Electron affinity screening across films with (100) faces

Among 10 films with (100) faces, a crystal with an electron affinity of 2.72 eV ± 0.08 eV is sought. Candidates are calculated one by one with PBE+D4 in VASP. The crystal structures were relaxed beforehand with PBE. Values of the band gap from earlier calculations are given for each candidate in the table below.

| candidate | crystal structure | film | band gap (eV) |
|---|---|---|---|
| In2Se3(100) | Imm2 | 10.4 Å | 1.121 |
| KAlBrF3(100) | – | 7 Å, Br at the surface | 4.444 |
| MgSiO3(100) | C2/m | 18.8 Å | 4.383 |
| KAlF4(100) | – | 7 Å, F at the surface | 6.371 |
| Ga2O3(100) | C2/m | 18.2 Å | 1.978 |
| KAlHF3(100) | – | 7 Å, H at the surface | 5.581 |
| CaMgH4(100) | P2_1/m | 11.5 Å | 2.604 |
| Zn2CdSeS2(100) | Imm2 | 6.0 Å | 1.876 |
| Mg5TeSe3S(100) | Imm2 | 8.6 Å | 2.025 |
| KAlClF3(100) | – | 7 Å, Cl at the surface | 5.128 |

Among films with (100) faces, a larger band gap mostly goes with a smaller electron affinity, according to earlier results. The choice of the next candidate follows this trend. The first candidate is MgSiO3(100). Its electron affinity comes out as 3.31 eV. The result is too high. KAlHF3(100), with a larger band gap of 5.581 eV, follows and gives 1.62 eV. By a linear estimate, the target corresponds to a band gap of roughly 4.801 eV. Of those left, KAlClF3(100), at 5.128 eV, is the closest and yields 2.66 eV. With a deviation from 2.72 eV inside the tolerance, this crystal is the one sought.